Which of 9 crystals of four elements has a band gap of 4.3 eV, within 0.1 eV? The band gap is calculated for one candidate at a time with LDA in VASP. Prior to these calculations, all structures were relaxed using r2SCAN.

The table below gives the known mean atomic mass for every candidate.

| candidate | mean atomic mass (u) |
|---|---|
| In2CuAsSe2 (I-4m2) | 88 |
| Ta2AlCN2 (Pm) | 71 |
| Y2SiGeO7 (Cm) | 36 |
| BaSrSb2O6 (Cm) | 56 |
| Tl2SnPbF6 (P4/mmm) | 85 |
| BaSrAs2O6 (Cm) | 47 |
| CdAg2SnSe4 (Aem2) | 95 |
| MgCdPb2P4 (I-4) | 84 |
| BaSrBi2O6 (Cm) | 74 |

For crystals of four elements, previous results indicate that the band gap is mostly smaller where the mean atomic mass is higher. The choice of candidates is guided accordingly. Calculation begins with Tl2SnPbF6, which gives 0.8 eV. The value lies below the target. Moving to a lower mean atomic mass, the next choice is Y2SiGeO7 (mean atomic mass: 36 u), with the result 4.3 eV. Since the value is sufficiently close to the target of 4.3 eV, this is the crystal that was being looked for. The search required two runs.